Finding the share of Ga replaced by Sc that gives GaAlN2 (R3m) a chosen mean nearest-neighbour distance

At which share of Ga replaced by Sc does the mean nearest-neighbour distance of GaAlN2 (R3m) reach 1.916 Å, within 0.002 Å? Calculations with PBEsol in the unnamed code answer this. Calculations are available only at the following settings: 0, 33.3, 66.7 and 100 %.

Our starting point is 100 %, which gives 1.947 Å. Since the first run already sat at one end of the range of settings and its value was too high, the remaining candidates all lie on one side of it. Of these, 66.7 % comes next, and it gives 1.931 Å.

A straight line through the last two runs reaches the target at about 35 %. The nearest available setting is 33.3 %, which gives 1.916 Å. That is close enough to 1.916 Å, and the search stops after three runs.

The runs described above are set out in the next table, in the same order in which they were carried out.

```
share replaced (%)  mean nearest-neighbour distance (Å)
100                                               1.947
66.7                                              1.931
33.3                                              1.916
```